## Ti3NbN4 (P4/mmm): choice of strain along [110] under uniaxial stress for a target volume per atom

This entry looks for the strain along [110] under uniaxial stress at which Ti3NbN4 (P4/mmm) has a volume per atom of 9.855 Å³, within 0.010 Å³. The runs use PBE in VASP 6.6.1. Calculations can be run at -1.2, 0, +1.2 and +2.4 % and at no other settings.

First run: 10.090 Å³ at +2.4 %. So far the result is too high. Since stretching a crystal usually gives it more volume, the search moves to 0 %. The value there is 9.931 Å³. The last two points, joined by a straight line, meet the target at about -1.1 %. The closest setting on offer is -1.2 %. There the value is 9.853 Å³. This is within the tolerance of the target. The search ends.